## Finding the biaxial strain in the (0001) plane that gives Ta3Nb3CN2 (P3m1) the wanted density

At which biaxial strain in the (0001) plane does the density of Ta3Nb3CN2 (P3m1) reach 12.05 g/cm³, within 0.02 g/cm³? We answered this with calculations using PBEsol in VASP. The available runs are restricted to -2.25, -1.5, -0.75 and 0 %, and intermediate settings were not computed.

A first calculation at 0 % yields 11.83 g/cm³.

Given that stretching a crystal usually lowers its density, a value that is too low points toward −1.5 %, and the run there gave 12.04 g/cm³.

With this the target of 12.05 g/cm³ is met within the tolerance, and the search is complete.